Sought among 9 films that contain tin: a surface energy of 1.236 J/m², within 0.030 J/m². Candidates are calculated one at a time with SevenNet-0 in SevenNet. Earlier calculations give the mean nearest-neighbour distance of each candidate:

| candidate | crystal structure | film | mean nearest-neighbour distance (Å) |
|---|---|---|---|
| MnCoSn(11-20) | P6_3/mmc | 4.3 Å | 2.52 |
| MgSnAs2(110) | I-42d | 8.6 Å | 2.62 |
| HfSnO4(010) | Cmmm | 13.8 Å | 2.03 |
| Li3ZnSn(11-20) | R3m | 4.6 Å | 2.73 |
| Cu2AgAuSn2(100) | I4mm | 6.3 Å | 2.69 |
| IrSn(11-20) | NiAs type | 8.1 Å | 2.67 |
| AuSn4(110) | Ccce | 11.5 Å | 2.85 |
| CaSnO3(10-11) | R-3 | 9.1 Å | 2.08 |
| ScCoSn(110) | Fmmm | 9.1 Å | 2.57 |

In earlier results for films that contain tin, mean nearest-neighbour distances and surface energies mostly move in opposite directions: a larger mean nearest-neighbour distance usually means a lower surface energy. This guides the choice.

Cu2AgAuSn2(100) first. Its surface energy comes out as 0.629 J/m². Since the result falls short, the next pick has a smaller mean nearest-neighbour distance: CaSnO3(10-11) at 2.08 Å, yielding 1.220 J/m². Match found after two runs: this crystal meets 1.236 J/m² within tolerance.